For MgSc2N (P6_3/mmc), the thickness of a film with (10-10) faces was sought at which the surface energy equalled 1.509 J/m² to within 0.005 J/m². All runs used PBEsol in the unnamed code. Only the settings 5.5, 8.3, 11.1 and 13.9 Å were available for runs.

The first run, at 8.3 Å, gave 1.490 J/m². Too low. A further run at 11.1 Å was made to establish the direction and returned 1.495 J/m². The step had not gone far enough. Going on to 13.9 Å gave 1.509 J/m². This satisfied the target value, 1.509 J/m², within the tolerance. The search was stopped after three runs.